In this example we search among 11 films with (100) faces that contain sulfur. The goal is a surface energy of 0.550 J/m², within 0.005 J/m². We run Stillinger-Weber calculations in LAMMPS, one candidate after another.

For each candidate, the mean nearest-neighbour distance has been calculated before. These values are collected below.

```
candidate,crystal structure,film,mean nearest-neighbour distance (Å)
Zn3SeS2(100),Imm2,9.6 Å,2.37
ZnCd4Se2S3(100),Imm2,8.2 Å,2.48
Cd3SeS2(100),Imm2,8.4 Å,2.54
Zn4CdSe4S(100),Imm2,8.0 Å,2.43
Zn3Se2S(100),Cmc2_1,11.7 Å,2.39
ZnCd2SeS2(100),Imm2,8.1 Å,2.44
CdHg2Se2S(100),Cmc2_1,6.4 Å,2.57
ZnCd2S3(100),C2,12.0 Å,2.42
ZnCd2Se2S(100),I-4m2,10.5 Å,2.50
Zn5TeSe2S2(100),I-4m2,8.1 Å,2.42
Cd6TeS5(100),C2,18.9 Å,2.55
```

Earlier results for films with (100) faces that contain sulfur show a trend. Those with a larger mean nearest-neighbour distance mostly have a lower surface energy. We use this to guide our choice.

1. We start with ZnCd2Se2S(100). The calculation gives 0.871 J/m².
2. The value lies above the target. The next candidate should have a larger mean nearest-neighbour distance. CdHg2Se2S(100) has 2.57 Å, and it gives 0.547 J/m².

Here we have found the crystal we were looking for. No more candidates need checking.